Ag (fcc): adjusting share of Ag replaced by Al to reach a given density

At what share of Ag replaced by Al does Ag (fcc) have a density of 2.70 g/cm³, to within 0.40 g/cm³? I find out with calculations in CP2K 2026.2, using optB88-vdW. For this question I am restricted to runs at 0, 25, 50, 75 and 100 %.

At 50 % the result is 6.44 g/cm³.

That is too high, and one run does not show which way to go, so I make a second run at 100 %. It gives 2.68 g/cm³.

With this value inside the tolerance, the search is complete after two runs.

The runs, interpolated, place the exact value 2.70 g/cm³ near 99.7 %.